Matching a required minimum optical phonon frequency within crystals of space group Cm

The task in this entry is to find, among 10 crystals of space group Cm, one whose minimum optical phonon frequency is 110 cm⁻¹ within 5 cm⁻¹. Each candidate is calculated separately with PET-MAD-S 1.6 in UPET 0.3.1. Known beforehand is the mean atomic mass of each candidate. It is listed here.

| candidate | mean atomic mass (u) |
|---|---|
| AlGa3In2P6 | 54.30 |
| HfSiCN | 58.15 |
| MgCdSn3Se5 | 88.77 |
| In6PN5 | 65.83 |
| B8PN7 | 13.47 |
| Y3Al2InN6 | 43.30 |
| Zr5HfN6 | 59.89 |
| Zn4HgSe2S3 | 71.62 |
| Ba2Sn2N3F3 | 61.11 |
| Ga2BiN3 | 65.07 |

Earlier results for crystals of space group Cm show that those with a higher mean atomic mass mostly have a lower minimum optical phonon frequency, and I use this to guide the choice.

A first calculation, for Ba2Sn2N3F3, gives a minimum optical phonon frequency of 54 cm⁻¹. That is too low, so I turn to a crystal with a lower mean atomic mass: Y3Al2InN6, whose mean atomic mass is 43.30 u. It gives 110 cm⁻¹. The search is complete after two runs, since this is the crystal sought.